# Target maximum atomic spin moment of CoSi (CsCl type): scan over share of Co replaced by Pt

This search looked for the share of Co replaced by Pt at which CoSi (CsCl type) had a maximum atomic spin moment of 0.485 μB, within 0.003 μB. All runs used PBEsol in GPAW 26.7.0. Only the settings 0, 6.25, 12.5 and 25 % were accessible to the calculations.

We started at 12.5 %, which gave 0.424 μB. Because the value was too low and one run could not tell the direction, the next run was placed at 25 %. It gave 0.313 μB. A straight line through the last two runs reached the target at about 5.6 %. The nearest available setting was 6.25 %, which gave 0.484 μB. This was close enough to the target, and we stopped the search at that point.